For VAl3 (I4/mmm), the mean nearest-neighbour distance should come to 2.743 Å, within 0.005 Å. Calculations with r2SCAN in VASP determine the biaxial strain in the (001) plane needed. Calculations are available only at the following settings: 0, +1.2, +2.4 and +3.6 %.

The search begins at +2.4 %, with a result of 2.709 Å.

The value so far is too low. Since stretching a crystal usually moves its atoms apart, the next run moves to +3.6 %, which gives 2.741 Å.

The result is close enough to the target of 2.743 Å, and the search stops here.